At what share of Ta replaced by Te does the lattice parameter c of LiTaO3 (R3c) reach 13.761 Å, within 0.004 Å? Calculations with r2SCAN+D3(BJ) in the unnamed code were used to find out. Calculations are available only at the following settings: 0, 7.14, 12.5 and 25 %.

The search begins at 12.5 %, which gives 13.789 Å. The value is above the target. With only one point the direction is not yet known, so we tried 25 % next and got 13.845 Å. A straight line through the last two runs reaches the target at about 6.2 %. The nearest available setting is 7.14 %, which gives 13.779 Å. A straight-line estimate through the last two runs lands at about 2.3 %. Since 0 % is the nearest available setting, that was run next, giving 13.761 Å. This is within the tolerance of the target, so the search stops here after four runs.

The following table gathers the runs described above, listed in the sequence in which they were made.

| share replaced (%) | c (Å) |
|---|---|
| 12.5 | 13.789 |
| 25 | 13.845 |
| 7.14 | 13.779 |
| 0 | 13.761 |